The goal was to identify which of 13 crystals that contain germanium has an effective hole mass of 1.7 mₑ to within 0.2 mₑ. For this purpose, the effective hole mass was calculated with r2SCAN in the unnamed code, one candidate after another. For each candidate, the minimum direct gap obtained in earlier calculations is given in the table below.

```json
[
  {"candidate": "SiGe5", "structure": "Imm2", "minimum direct gap (eV)": 0.9},
  {"candidate": "Ge2CO6", "structure": "C2", "minimum direct gap (eV)": 4.7},
  {"candidate": "Sr2SiGeN4", "structure": "I-4", "minimum direct gap (eV)": 4.1},
  {"candidate": "Cs2GePbI6", "structure": "Fm-3m", "minimum direct gap (eV)": 1.2},
  {"candidate": "MgTi2GeO6", "structure": "R3", "minimum direct gap (eV)": 2.2},
  {"candidate": "Ge2As2O", "structure": "Cmc2_1", "minimum direct gap (eV)": 1.3},
  {"candidate": "Ga4GeSb2Se", "structure": "I-42m", "minimum direct gap (eV)": 0.3},
  {"candidate": "ZrGeO4", "structure": "Cmmm", "minimum direct gap (eV)": 2.0},
  {"candidate": "Si11Ge", "structure": "R3", "minimum direct gap (eV)": 1.2},
  {"candidate": "GeSn4Te5", "structure": "I4", "minimum direct gap (eV)": 0.7},
  {"candidate": "HfSiGeSnO8", "structure": "Imm2", "minimum direct gap (eV)": 2.8},
  {"candidate": "Ti2ZnGeO6", "structure": "R3", "minimum direct gap (eV)": 2.0},
  {"candidate": "GaInGeO4", "structure": "R3m", "minimum direct gap (eV)": 2.1}
]
```

Since earlier results for crystals that contain germanium show that a larger effective hole mass is mostly found where the minimum direct gap is larger, the search was directed accordingly.

1. The first candidate, Cs2GePbI6, gives an effective hole mass of 0.1 mₑ.
2. As the value lies below the target, the search continued with MgTi2GeO6, which has a larger minimum direct gap of 2.2 eV and gives 3.3 mₑ.
3. This is above the target, so we turned to a crystal with a smaller minimum direct gap, namely Ge2As2O (1.3 eV), which gives 0.6 mₑ.
4. This is below the target, so we turned to a crystal with a larger minimum direct gap, namely GaInGeO4 (2.1 eV), which gives 4.5 mₑ.
5. The value exceeds the target, and we therefore selected ZrGeO4, whose minimum direct gap of 2.0 eV is smaller. Its calculation gives 1.7 mₑ.

The crystal thus meets the target of 1.7 mₑ within the tolerance and is the one the search was aimed at.